I searched 10 crystals that contain gallium for a volume per atom of 16.2 Å³, with a tolerance of 0.7 Å³, calculating one candidate at a time with PBEsol in VASP.

I started from the mean atomic mass, which is known for all candidates:

| candidate | structure | mean atomic mass (u) |
|---|---|---|
| GaIn3Tl4C6 | Pm | 93 |
| Al2Ga | CdI2 type | 41 |
| Ga2TeSe2 | I4_1md | 85 |
| Al2GaN3 | P-3m1 | 28 |
| AlGa3InAs4P | Cm | 68 |
| La2Sc4GaInN8 | Cmmm | 47 |
| Al2Ga2Sb3As | Fmm2 | 79 |
| Ga12Co3Ir | Amm2 | 75 |
| ScGa2BN4 | P3m1 | 31 |
| Mn3Ga | Cmcm | 59 |

For crystals that contain gallium, earlier results show that those with a higher mean atomic mass mostly have a larger volume per atom, so I used that to guide the choice. The first run, on Mn3Ga, gives 11.7 Å³. That is too low. The next candidate has a higher mean atomic mass. It is Ga12Co3Ir, at 75 u, and it gives 15.7 Å³. That matches 16.2 Å³, so this is the crystal I was after, found in two runs.